**Matching a set formation energy within crystals that contain tin**

The task is to find, among 13 crystals that contain tin, the one with a formation energy of -2.11 eV/atom within 0.10 eV/atom. Calculations with PBE in ABINIT treat the candidates one by one. Earlier calculations provide the mean nearest-neighbour distance of every candidate. The table shows these values.

\begin{tabular}{lrr}
\hline
candidate & structure & mean nearest-neighbour distance (Å) \\
\hline
BaZr2SnO6 & Amm2 & 2.146 \\
Nb3Sn & Pm-3n & 2.740 \\
Ti2SiSnO8 & I-4m2 & 1.821 \\
SnC & wurtzite & 2.199 \\
TiSnPb2O6 & Fm-3m & 2.159 \\
Hf3SnO8 & P-43m & 2.072 \\
GeSnO4 & Pnc2 & 1.908 \\
GeSnSeS & P4/mmm & 2.868 \\
Pt3Sn & Cu3Au type & 2.871 \\
ZrSnS4 & Imma & 2.576 \\
ZnCdSn2O6 & R3 & 2.084 \\
TiSnO3 & cubic perovskite & 2.136 \\
Sr2TiSnO6 & I4/m & 2.113 \\
\hline
\end{tabular}

Among crystals that contain tin, a larger mean nearest-neighbour distance mostly goes with a higher formation energy, according to earlier results. The search uses this to choose candidates. The first candidate is Hf3SnO8. Its formation energy is -2.93 eV/atom. Since the value lies below the target, the search picks SnC, whose mean nearest-neighbour distance of 2.199 Å is larger. It gives 0.76 eV/atom. A straight line through the last two results puts the target at a mean nearest-neighbour distance of about 2.100 Å. Among the remaining candidates, Sr2TiSnO6 comes nearest (2.113 Å) and gives -2.64 eV/atom. A straight line through the last two results reaches the target at a mean nearest-neighbour distance near 2.126 Å. Nearest among those left is TiSnO3 (2.136 Å), with a result of -2.17 eV/atom. The search ends here, after four runs, with this crystal as the answer.